Task: find the biaxial strain in the (110) plane at which the mean nearest-neighbour distance of W (bcc) reaches 2.7430 Å, within 0.0007 Å. Calculations use PW91 in VASP. The calculations cover 0, +0.75, +1.5 and +2.25 %. No other settings are available.

The first run is at 0 %. It gives 2.7534 Å. Too high on the first run, which used an end setting. The remaining settings all lie on one side. Next: +1.5 %. Result: 2.7432 Å. This is within the tolerance. The search ends after two runs.